The question here is which of the 14 crystals of space group I4mm comes to a formation energy of −1.4505 eV/atom, to within 0.0900 eV/atom. Calculations are done one candidate at a time, with PBEsol in Quantum ESPRESSO 7.5. Known values of mean atomic mass for all candidates:

```
candidate    mean atomic mass (u)
Li2TlCuO2                   52.30
HfRuPb2O6                   79.00
TiCu2AgW                    93.33
GaIn6As2P5                  75.95
YSc3InN5                    40.86
Ni2Pt2SiGe3                 94.19
W2MoSi3Ge3                  85.09
Sr3HfSnO7                   56.00
Pb3TeSeS                   143.37
Ti3NbMoN5                   40.25
TiNbPb2O6                   65.12
LaNi2SiGe                   71.40
NaLi2CuO2                   22.07
BaSrRuO4                    55.72
```

For crystals of space group I4mm, earlier results link a higher mean atomic mass to a higher formation energy in most cases, so candidates were chosen with this in mind. A first calculation for GaIn6As2P5 returns −0.0252 eV/atom. As the result exceeds the target, the next candidate has a lower mean atomic mass. NaLi2CuO2 (22.07 u) yields −1.3816 eV/atom. As this is close enough to the target of −1.4505 eV/atom, no further crystals were examined.